# Searching crystals of space group C2/m for a target maximum zone-centre phonon frequency without LO shift

Which of 12 crystals of space group C2/m has a maximum zone-centre phonon frequency without LO shift of 176.8 cm⁻¹, within 20.0 cm⁻¹? We calculate the maximum zone-centre phonon frequency without LO shift for one candidate at a time, with PET-MAD-S 1.6 in UPET 0.3.1. Here is the volume per atom of each candidate, as known from earlier calculations.

```
candidate  volume per atom (Å³)
Cd8Se5S3                  21.87
Zr3HfN4                   12.03
Pb4TeSe2S                 30.17
ZrTi2VC4                  10.66
Sr4NbAlO8                 13.66
NbWSi4                    13.90
TaW6                      16.19
Ga6SbPTe4                 23.33
Ti2WSi6                   13.72
NaZnGa8                   19.46
Ta3NbC2                   13.89
Ir3WO8                    10.93
```

Among crystals of space group C2/m, a larger volume per atom mostly goes with a lower maximum zone-centre phonon frequency without LO shift, as earlier results show. This guides our next pick.

Ir3WO8 goes first. It gives 751.9 cm⁻¹.

Above the target. Next comes Ga6SbPTe4, with a larger volume per atom of 23.33 Å³. It gives 201.4 cm⁻¹.

Too high. Pb4TeSe2S has a larger volume per atom, 30.17 Å³. Its result is 169.4 cm⁻¹.

That matches the target of 176.8 cm⁻¹, and we stop here after three runs.